### Search for a target density among crystals that contain carbon

The aim is to find, among 10 crystals that contain carbon, one with a density of 6.9 g/cm³ to within 0.3 g/cm³. Candidates are calculated one after another using vdW-DF in SIESTA.

For all candidates, the mean atomic mass is known already, as listed here.

```
candidate          mean atomic mass (u)
SiC (P6_3mc)                       20.0
Ta2Nb4C3N3 (P3m1)                  67.6
MoSi2C3 (P3m1)                     31.4
Mg2C3 (Pnnm)                       16.9
NbWCN (R3m)                        75.7
Mn2Cr2C (P4/mmm)                   45.2
Ti4C3O (Cmmm)                      30.4
TiNbCN (R3m)                       41.7
ZrTa2CN2 (Cm)                      82.2
Nb4Mo2C3N3 (P3m1)                  53.5
```

Among crystals that contain carbon, a higher mean atomic mass has mostly gone with a higher density in earlier results. The choice of candidate follows this. The search starts with Ta2Nb4C3N3, whose density is found to be 9.9 g/cm³. This is too high, so a crystal with a lower mean atomic mass comes next: Mn2Cr2C, whose mean atomic mass is 45.2 u. It gives 6.9 g/cm³. That crystal meets the target of 6.9 g/cm³, and the search stops here.